For WMoSe4 (P-3m1), we search for the biaxial strain in the (0001) plane that gives a density of 7.844 g/cm³ within 0.030 g/cm³. The calculations use rev-vdW-DF2 in VASP. Only the settings -1.5, 0, +1.5 and +3 % are open to calculation.

At 0 %, the first run yields 8.020 g/cm³.

The current result is too high. It is known that stretching a crystal usually lowers its density. The search accordingly steps to +3 %, where the value becomes 7.664 g/cm³.

Drawing a straight line through the last two results, we expect the target at about +1.5 %. The nearest setting, +1.5 %, yields 7.839 g/cm³.

This lies within the tolerance of the target, so the search ends.